Among 8 crystals of space group Imma that contain tellurium, which one reaches a lattice parameter a of 6.9830 Å, within 0.0300 Å? Calculations with PBE in VASP 6.6.1 go through them one at a time. Each candidate's mean atomic mass is already available. Here they are.

```
candidate  mean atomic mass (u)
Pb2TeSe                   155.2
Pb2TeS                    143.5
CsTeSeO6                   48.4
Cd3SnTe4                  120.8
In2PTe                     97.1
RbTeSeO6                   43.1
KTeSeO6                    38.0
Hg2TeS                    140.2
```

Previous results for crystals of space group Imma that contain tellurium point to a simple pattern. Where the mean atomic mass is higher, the lattice parameter a is mostly larger as well, and the search follows that.

We start with Hg2TeS. Its lattice parameter a comes out at 7.2510 Å.

Above target. Next is In2PTe, chosen for its lower mean atomic mass (97.1 u), and it gives 6.9965 Å.

That is a match, which ends the search after two runs.